The volume per atom of MnS (R-3m) depends on the biaxial strain in the (0001) plane. Using PBE in VASP, we search for the setting that brings it to 16.438 Å³, within 0.020 Å³. The setup permits calculations at -2.25, -1.5, -0.75 and 0 %, and no other values can be chosen.

Starting at 0 %, the value comes out as 16.884 Å³.

It is known that stretching a crystal usually gives it more volume. With the present value too high, the search therefore continues with −0.75 %, and the result is 16.736 Å³.

The last two runs suggest, by a linear estimate, a setting of about −2.26 %. The closest one available is −2.25 %, and it yields 16.441 Å³.

The result falls within the tolerance, and the search stops after three runs.